**Determination of the biaxial strain in the (0001) plane at which Li2NbBiO6 (R3) attains a prescribed minimum direct gap**

For Li2NbBiO6 (R3), the biaxial strain in the (0001) plane is sought at which the minimum direct gap equals 1.47 eV within a tolerance of 0.01 eV. The calculations are done with PW91 in SIESTA 5.4.2. Before these calculations, the structures were relaxed with PBE. A run may be performed at each of the settings 0, +1.2, +2.4 and +3.6 %, but at no other setting.

A first run is made at +2.4 %. It gives 1.40 eV. This is below the target. To learn which way to go, a second run is made at +1.2 %, which gives 1.47 eV. This result is acceptable within the tolerance, which ends the search.